# Crystals that contain silver with a chosen volume per atom

Which of these 12 crystals that contain silver has a volume per atom of 12.42 Å³, within 0.20 Å³? The volume per atom is calculated with PBE+U in VASP, one candidate at a time. Each candidate's mean atomic mass is already available, as listed here.

```
candidate    structure  mean atomic mass (u)
VAg2AsO6           P-1                 43.76
NaMn4AgO8           Pc                 34.19
VAg2O3F           C2/c                 47.67
Ni2Ag2Si2O7       Ama2                 38.56
NaCrAg4O4         Pmmn                 57.05
Li2VAgO4        Pmn2_1                 29.59
CoAgBiO4           R-3                 62.83
TiMn2Ag6F18      P-3m1                 42.48
GdZrAgO4          Pbcm                 60.05
NiAg4F7          F-43m                 51.93
V2CuAgO6          Cmcm                 36.93
Fe11AgO17           Cm                 34.28
```

For crystals that contain silver, earlier results point to a simple pattern: the mean atomic mass and the volume per atom tend to rise together. A higher mean atomic mass mostly means a larger volume per atom, and the choice follows from that. Starting with CoAgBiO4, the calculation gives 16.44 Å³. That is above the target. Next comes TiMn2Ag6F18, with a lower mean atomic mass of 42.48 u, and it gives 15.30 Å³. That is too high, so the next candidate has a lower mean atomic mass: Li2VAgO4, with 29.59 u. It gives 12.46 Å³. So this is the crystal in question, and the search stops after three runs.